**Screening crystals of four elements for a target mean nearest-neighbour distance**

We search 13 crystals of four elements for a mean nearest-neighbour distance of 2.340 Å, within 0.030 Å. One candidate is calculated at a time, with PBEsol in VASP 6.6.1.

Known mean atomic mass of each candidate:

```
candidate    structure  mean atomic mass (u)
CoCuAu2Sn4        P2/m                123.91
AlIn4Sb4As        R-3m                104.82
Nb2WCN2          P-6m2                 68.28
CdCu2SnS4        I-42m                 60.81
BaSr5H3N3         P31m                 51.71
Sr4H4BrCl3        I4mm                 45.06
AgBiAsI         Pmc2_1                129.67
Fe3CoNi6Pt2         Pm                 80.73
K4TaGaCl12        R-3m                 46.25
ScAl2BiO6        P-3m1                 40.39
SiGe4Sn2Pb          Pm                 95.40
Al2Ni2CuAg5         Pm                 77.42
Cd2Pb3Te4Se       R-3m                143.58
```

Among crystals of four elements, a higher mean atomic mass mostly goes with a larger mean nearest-neighbour distance. Earlier results show this, and the search uses it. The first candidate is CoCuAu2Sn4. Its mean nearest-neighbour distance comes out as 2.615 Å. This is too high. So a crystal with a lower mean atomic mass is next: SiGe4Sn2Pb, with 95.40 u. It gives 2.545 Å. Too high. We pick a candidate with a lower mean atomic mass, Al2Ni2CuAg5 (77.42 u). The result is 2.626 Å. The result for Al2Ni2CuAg5 does not follow the rule of thumb. So mean atomic mass does not explain everything. The search continues. With the result above the target, I move to ScAl2BiO6, whose mean atomic mass of 40.39 u is lower. The calculation gives 1.937 Å. Linear estimate: a mean atomic mass of about 62.05 u. Nearest remaining candidate: CdCu2SnS4 (60.81 u). Result: 2.335 Å. The search is complete. This is the crystal it was looking for.